Crystals of space group R-3c that contain oxygen: selection by elastic constant C11

Among 15 crystals of space group R-3c that contain oxygen, one with an elastic constant C11 of 317.31 GPa (tolerance 9.00 GPa) is sought. Candidates are calculated one by one using SevenNet-0 in SevenNet.

Starting point: mean nearest-neighbour distance per candidate, from earlier calculations.

| candidate | mean nearest-neighbour distance (Å) |
|---|---|
| Y2O3 | 2.253 |
| CuBiO3 | 1.953 |
| Rb3CuO2 | 2.365 |
| LiBiO3 | 1.974 |
| MgTiO3 | 1.978 |
| ScInO3 | 2.073 |
| Ca4HfO6 | 2.187 |
| LiTaO3 | 2.000 |
| NbCuO3 | 1.999 |
| LaAlO3 | 2.036 |
| CuOsO3 | 1.936 |
| CuIrO3 | 1.918 |
| Tl2O3 | 2.248 |
| Ga2O3 | 1.951 |
| AlInO3 | 1.967 |

Guiding rule, from earlier results for crystals of space group R-3c that contain oxygen: the mean nearest-neighbour distance and the elastic constant C11 mostly move in opposite directions, so a larger mean nearest-neighbour distance points to a lower elastic constant C11.

The search begins with AlInO3, for which the result is 291.85 GPa.

Too low. Moving to a smaller mean nearest-neighbour distance, CuOsO3 (1.936 Å) is calculated and yields 274.72 GPa.

The result for CuOsO3 moved away from the target, against the rule of thumb. Mean nearest-neighbour distance is therefore not the only factor. The search continues. Since the result is below target, CuIrO3 is chosen for its smaller mean nearest-neighbour distance of 1.918 Å. It gives 312.53 GPa.

The search ends here with this crystal. Total: three runs.